This search looked for a crystal among 13 crystals of three elements whose minimum direct gap was 3.769 eV to within 0.300 eV. Each candidate was calculated separately with G0W0@LDA in ABINIT. The geometries had been relaxed with a different method, PBE, prior to these calculations.

The candidates and their known mean atomic mass were as follows.

| candidate | structure | mean atomic mass (u) |
|---|---|---|
| Zn2SeS | P-4m2 | 60 |
| RbTaO3 | Amm2 | 63 |
| Mg2PBr | P3m1 | 40 |
| MgZnF4 | Cmmm | 28 |
| LiAuCl2 | P3m1 | 69 |
| KCdCl3 | cubic perovskite | 52 |
| Al2InP3 | P3m1 | 44 |
| LiNbO3 | cubic perovskite | 30 |
| ZrTiO4 | P-4m2 | 34 |
| SrTiO3 | Amm2 | 37 |
| Cd3Se2S | P3m1 | 88 |
| Al2InAs3 | P3m1 | 66 |
| HfSiO4 | F-43m | 45 |

The choice was guided by earlier results for crystals of three elements: in most of them, a higher mean atomic mass came with a smaller minimum direct gap. The first candidate was Cd3Se2S, with a minimum direct gap of 1.000 eV. The result was below the target, so the next candidate had a lower mean atomic mass. This was Al2InAs3 (66 u), which gave 0.922 eV. With Al2InAs3, the value went the wrong way despite the rule of thumb, so mean atomic mass was not the only factor. The search was continued. To bring the value up toward the target, Al2InP3 was taken next for its lower mean atomic mass of 44 u. The result was 2.304 eV. Being too low, the value called for a crystal with a lower mean atomic mass. ZrTiO4, at 34 u, was chosen and gave 3.922 eV. Its result lay close enough to the target of 3.769 eV, so this was the crystal that was looked for.